For 10 films that contain phosphorus, the electron affinity is computed candidate by candidate with rSCAN in GPAW until one reaches 3.92 eV within 0.01 eV. Geometries were taken from a preceding PBE relaxation. For each candidate, the band gap is available from earlier calculations and is given in the table below.

| candidate | crystal structure | film | band gap (eV) |
|---|---|---|---|
| BP(110) | zinc blende | 6.4 Å | 0.882 |
| Ga3AsP2(11-20) | P3m1 | 7.9 Å | 1.476 |
| AlGa2P3(100) | Cmc2_1 | 11.6 Å | 2.001 |
| AlP(11-20) | wurtzite | 11.7 Å | 2.195 |
| GaIn2As2P(100) | I-4m2 | 8.4 Å | 1.183 |
| AlGaSbP(11-20) | R3m | 8.3 Å | 1.221 |
| Al2GaAs2P(100) | I-4m2 | 8.0 Å | 1.427 |
| AlGa2SbP2(11-20) | P3m1 | 8.1 Å | 1.209 |
| AlIn2As2P(010) | Cm | 8.4 Å | 1.574 |
| AlB2SbP2(11-20) | P3m1 | 3.6 Å | 1.475 |

Candidates are ordered using a trend found earlier for films that contain phosphorus, in which a larger band gap mostly goes with a smaller electron affinity. Starting with Al2GaAs2P(100), the electron affinity is 4.20 eV. Since the result is too high, the next candidate has a larger band gap. AlIn2As2P(010), with 1.574 eV, gives 3.94 eV. The next candidate, AlGa2P3(100), has a larger band gap of 2.001 eV, chosen because the last result was too high. Its result is 3.88 eV. Over three runs, the search yields no match. A band gap between 1.574 eV and 2.001 eV is indicated for the sought crystal by the data obtained and by the search rule. Among the untried candidates, none lies within these bounds. AlIn2As2P(010) gives the closest result, 3.94 eV.